At which biaxial strain in the (0001) plane does the volume per atom of ZnSnO3 (R-3) come to 11.617 Å³? The answer is found by calculations with PBEsol in GPAW 26.7.0. A deviation of up to 0.020 Å³ is accepted. The available settings are limited to 0, +1, +2 and +3 %.

The search starts at 0 %. The result is 11.373 Å³. The current value is too low. It is known that stretching a crystal usually gives it more volume. The search therefore moves to +2 %, which gives 11.616 Å³. The result is close enough to the target. The search finishes after two runs.